We have 9 crystals of space group P1 and want one whose shear modulus is 14.99 GPa, give or take 3.00 GPa. The shear modulus is calculated with SevenNet-l3i5 in SevenNet, one candidate at a time.

Earlier calculations already give the mean nearest-neighbour distance of each candidate, listed below.

| candidate | mean nearest-neighbour distance (Å) |
|---|---|
| Hf4SO7 | 2.1029 |
| La9Pd2Pt4 | 2.9891 |
| ZrGe2S2O4 | 1.8901 |
| TaSbO5 | 1.9453 |
| Al2Ga4PN5 | 1.9612 |
| SiGe3N4O2 | 1.7444 |
| Al3GaTeSeS2 | 2.3809 |
| La9Pd5Pt | 2.9993 |
| AlGaIn4As4P2 | 2.4884 |

In earlier results for crystals of space group P1, those with a larger mean nearest-neighbour distance have tended to show a lower shear modulus, and we use that to choose the next candidate.

1. The search opens with La9Pd2Pt4. Its shear modulus is 5.79 GPa.
2. That is too low, so we moved to a crystal with a smaller mean nearest-neighbour distance: Al3GaTeSeS2, at 2.3809 Å. It gives 14.71 GPa.

This is the one we were looking for, found after two runs.